### Which strain along [010] under uniaxial stress brings the density of ZrGeO4 (P2_1/m) to its target value

For ZrGeO4 (P2_1/m) we set out to find the strain along [010] under uniaxial stress at which its density reaches 5.21 g/cm³, within 0.01 g/cm³, by calculation with PBE in GPAW 26.7.0. Only the settings -2, -1, 0, +1 and +2 % were available for runs, and no values between them have been computed.

The first run, at +2 %, gave 5.17 g/cm³. Since stretching a crystal usually lowers its density, and the value found so far was too low, the search shifted to +1 %, where the result was 5.21 g/cm³. Since this is within the tolerance, the search was complete.